The question was at which pressure the density of HfSiO4 (I4_1/amd) reaches 7.07 g/cm³, within 0.03 g/cm³. It was answered by calculations with PBEsol in the unnamed code. Runs can only be carried out at the following settings: -2, -1, 0, 4.5, 15 and 22.5 GPa.

The search was started at -2 GPa, where 6.89 g/cm³ was obtained. It is known that pressure raises the density. With the current value too low, the search was therefore moved to -1 GPa, where 6.92 g/cm³ was found. The last two runs, joined by a straight line, reach the target at about 4.0 GPa. The run at 4.5 GPa, the nearest available setting, gave 7.09 g/cm³. The tolerance is met by this value, so the search was concluded.